Which biaxial strain in the (0001) plane gives Ga2CuSiN4 (P-6m2) the wanted density

This search looks for the biaxial strain in the (0001) plane that gives Ga2CuSiN4 (P-6m2) a density of 5.74 g/cm³, within 0.01 g/cm³. Each run is a calculation with PBEsol in VASP. Runs were possible at a fixed set of values, namely 0, +0.75, +1.5 and +2.25 %.

We start at 0 %. The result is 5.79 g/cm³.

So far the value is too high. Physics tells us that stretching a crystal usually lowers its density. That points the search toward +1.5 %. The run there gives 5.68 g/cm³.

A linear estimate from the last two runs puts the target near +0.68 %. We run at +0.75 %, the nearest setting. The result is 5.73 g/cm³.

That does it. The run at +0.75 % gives 5.73 g/cm³, and the target is reached after three runs.

For reference, the following table collects each run from the text in its original order.

```
strain (%),density (g/cm³)
0,5.79
1.5,5.68
0.75,5.73
```